We looked for a crystal with an effective electron mass of 0.757 mₑ, within 0.070 mₑ, among 11 crystals of four elements. Each candidate was calculated in turn with PBEsol in VASP. The table below lists the band gap of the candidates, taken from earlier calculations.

```
candidate	band gap (eV)
Al2GaSbP2 (I-4m2)	0.9
Y2AgAuO4 (P-6m2)	2.4
BeCd2SeS2 (P3m1)	0.9
BaSrI2F2 (R-3m)	2.1
MgZn4Hg3S8 (Pm)	0.7
Cd6TeSe3S2 (Pm)	0.3
Hf4CoIr3Sb4 (P-43m)	1.2
NaLiCrO4 (Cmcm)	2.6
Zn2Sn2SeS3 (P3m1)	0.6
Zn3CdSn2O8 (Pm)	0.7
TaInSn2O6 (Fm-3m)	1.9
```

Earlier results for crystals of four elements had shown that those with a larger band gap mostly had a larger effective electron mass, and this guided the choice.

A first calculation, for TaInSn2O6, gave an effective electron mass of 0.254 mₑ.

This was too low, so a crystal with a larger band gap was taken next: BaSrI2F2, whose band gap was 2.1 eV. It gave 0.726 mₑ.

This crystal was therefore the one sought, and the search ended after two runs.